## Screening films with (110) faces that contain nickel by net spin moment per atom

Among 9 films with (110) faces that contain nickel, we search for one whose net spin moment per atom is 1.420 μB within 0.060 μB. The candidates are calculated one by one with WC, using SIESTA 5.4.2. We took the structures as relaxed with PBEsol and did not relax them again. From earlier calculations, the density of states near the Fermi level of each candidate is already known. The values are listed below.

\begin{tabular}{lrrr}
\hline
candidate & crystal structure & film & DOS within 0.2 eV of the Fermi level (states/eV per atom) \\
\hline
NiCu(110) & C2/m & 4.7 Å & 1.3 \\
FeNi2(110) & I4/mmm & 5.2 Å & 1.2 \\
Fe5Co4Ni(110) & P4/mmm & 7.9 Å & 0.7 \\
Fe2Ni3Pt(110) & P4/mmm & 5.4 Å & 1.2 \\
Ni3Pd(110) & Pmmm & 8.3 Å & 1.7 \\
Fe2CoNi(110) & P4/mmm & 6.1 Å & 0.9 \\
Fe5CoNi4(110) & P2/m & 8.5 Å & 0.9 \\
CoNi2Cu(110) & Pmm2 & 4.0 Å & 1.2 \\
CoNi(110) & P4/mmm & 6.9 Å & 1.3 \\
\hline
\end{tabular}

In films with (110) faces that contain nickel, as earlier results show, the net spin moment per atom mostly decreases as the density of states near the Fermi level becomes higher. This served as our guide in the search. First we calculate Fe5CoNi4(110) and obtain 1.792 μB. To bring the value down, we take FeNi2(110), which has a higher density of states near the Fermi level (1.2 states/eV per atom). This gives 1.422 μB. That matches the target of 1.420 μB, and the search stops after two runs.